For Ga2O3 (R-3c), we search for the strain along [11-20] under uniaxial stress at which the density equals 6.34 g/cm³ within 0.01 g/cm³. All runs use PET-OMAD-S in UPET. Runs are possible at -2.4, -1.2, 0, +1.2 and +2.4 %, and at no other setting.

The first run, at −1.2 %, gives 6.43 g/cm³. We know that stretching a crystal usually lowers its density. With the current value too high, this points to +1.2 %, which yields 6.37 g/cm³. The last two runs, joined by a straight line, reach the target near +2.4 %. The run at +2.4 %, the nearest setting, returns 6.34 g/cm³. We accept this result, since it falls within the tolerance around the target 6.34 g/cm³. The search ends after three runs.